### Finding a crystal with a chosen band gap among crystals of three elements

Which of these 16 crystals of three elements has a band gap of 2.11 eV, within 0.20 eV? I calculate the band gap one candidate at a time, with BLYP in VASP 6.6.1. Structural relaxation was done separately, with PBEsol.

The mean atomic mass of each candidate is already known:

```
candidate          mean atomic mass (u)
GeC3O8 (C2)                       19.72
NaLi3Cl4 (Pm-3m)                  23.20
SiGe3Sn2 (P3m1)                   80.57
Al2RhRu (P4/mmm)                  64.49
ZrTaF6 (Fm-3m)                    48.27
ZrVF6 (Fm-3m)                     32.02
FeIr3Sn4 (R3)                    138.42
TaPbS2 (P6_3/mmc)                113.07
SrTeO3 (P2_1/m)                   52.64
LaMnSi2 (Cmcm)                    62.50
Y3AlO6 (R3)                       38.97
YNbO4 (P2/c)                      40.97
GeSb2S4 (I-4m2)                   63.48
KNbO3 (Amm2)                      36.00
LiGaS2 (Pna2_1)                   35.20
ZrTiO4 (I-4m2)                    33.85
```

I rely on a trend seen in earlier results for crystals of three elements: a higher mean atomic mass usually means a smaller band gap. I start with TaPbS2. Its band gap comes out at 0.00 eV. Too low a result was obtained, and the next candidate, SiGe3Sn2, was picked for its lower mean atomic mass of 80.57 u. Its result is 0.00 eV. Below target. The next choice is ZrTaF6, with a lower mean atomic mass of 48.27 u, giving 0.00 eV. That is below the target. Next is GeC3O8, with a lower mean atomic mass of 19.72 u. Result: 4.29 eV. Linear estimate: the target lies near a mean atomic mass of 34.23 u. The closest remaining candidate is ZrTiO4 (33.85 u), which gives 2.26 eV. That is the crystal sought. I needed five runs to find it.